Among 14 crystals of two elements, one with a density of 16.5 g/cm³, within 0.5 g/cm³, was sought. Each candidate was calculated in turn with LDA in VASP. Each candidate's mean atomic mass, known beforehand, is given in the table below.

| candidate | structure | mean atomic mass (u) |
|---|---|---|
| TiMn2 | P6_3/mmc | 52.6 |
| V3Ge | Pm-3n | 56.4 |
| Pt5Mo | P-62m | 178.6 |
| V3Co | Pm-3n | 52.9 |
| BaAl4 | I4/mmm | 49.1 |
| Al3Hg5 | C2 | 135.5 |
| W2Mo | P-3m1 | 154.5 |
| CO2 | C2 | 14.7 |
| Pd3Ge | I4/mcm | 98.0 |
| BaGe | P6_3/mmc | 105.0 |
| Mo2N | I4_1/amd | 68.6 |
| InN | wurtzite | 64.4 |
| HfSi2 | fluorite | 78.2 |
| CoW | P4/mmm | 121.4 |

For crystals of two elements, a higher mean atomic mass had mostly gone with a higher density in earlier results, and this was used to decide which candidate to try.

The search began with Mo2N, which gave 9.8 g/cm³.

This was too low, so a crystal with a higher mean atomic mass came next: CoW, whose mean atomic mass was 121.4 u. It gave 16.2 g/cm³.

With 16.2 g/cm³, CoW was within the tolerance. The search ended after two runs.